The aim is to find the biaxial strain in the (0001) plane that brings the band gap of LiGaS2 (P-3m1) to 2.44 eV within 0.01 eV. We calculate this with HSE06 in PySCF. All crystal structures are relaxed beforehand with PBEsol. We compute this quantity only at -1.5, 0, +1.5 and +3 %.

The first run, at 0 %, gives 2.30 eV. The value falls short of the target. Since one run does not reveal the direction, we calculate a second point at +3 % and obtain 2.45 eV. We reach the target at +3 %, where the calculation gives 2.45 eV.